# Which of the crystals of space group P4/mmm reaches the wanted Debye temperature

Task: among 14 crystals of space group P4/mmm, find one whose Debye temperature is 601.99 K, within 20.00 K. The Debye temperature comes from PET-OMAD-S calculations in UPET, done one at a time.

Earlier calculations give the volume per atom for each candidate, as listed below.

<table>
<tr><th>candidate</th><th>volume per atom (Å³)</th></tr>
<tr><td>Ti5Ru4W</td><td>14.379</td></tr>
<tr><td>Sc2AgRh</td><td>17.538</td></tr>
<tr><td>TiTaCN</td><td>10.213</td></tr>
<tr><td>TaNbCN</td><td>10.715</td></tr>
<tr><td>LuBi2ClO4</td><td>16.347</td></tr>
<tr><td>CsSnICl2</td><td>37.417</td></tr>
<tr><td>Al2CoRu</td><td>12.268</td></tr>
<tr><td>Cu2AgAu</td><td>14.082</td></tr>
<tr><td>Ti2TaRu3</td><td>14.582</td></tr>
<tr><td>Ta2Al5Ag</td><td>16.049</td></tr>
<tr><td>NiRu</td><td>11.933</td></tr>
<tr><td>Y2BiAs</td><td>27.126</td></tr>
<tr><td>Sc2BiSb</td><td>25.255</td></tr>
<tr><td>Ba4BiSb</td><td>42.187</td></tr>
</table>

For crystals of space group P4/mmm, earlier results show that the Debye temperature is mostly lower where the volume per atom is larger. This helps in choosing which candidate to try.

The first candidate is Ti5Ru4W. Its Debye temperature comes out as 413.59 K.

Too low. The search moves to a smaller volume per atom and takes TiTaCN (10.213 Å³). Its result is 604.01 K.

This crystal meets the target, which ends the search after two runs.